# On the biaxial strain in the (010) plane required for a given mean nearest-neighbour distance of Fe3NiB4 (Imm2)

The question considered here is which biaxial strain in the (010) plane gives Fe3NiB4 (Imm2) a mean nearest-neighbour distance of 1.968 Å, to within 0.002 Å. It is answered with PBEsol calculations carried out in VASP. The set of settings at which calculations were possible is limited to -1.2, 0, +1.2 and +2.4 %.

At 0 %, the initial run yields 1.947 Å. Given that the present result is too low, and given that stretching a crystal usually moves its atoms apart, the appropriate next setting is +2.4 %. It gives 1.969 Å.

This value meets the target of 1.968 Å within the tolerance, so no further runs are required. Interpolating between the calculated points, a value of exactly 1.968 Å would correspond to roughly +2.29 %.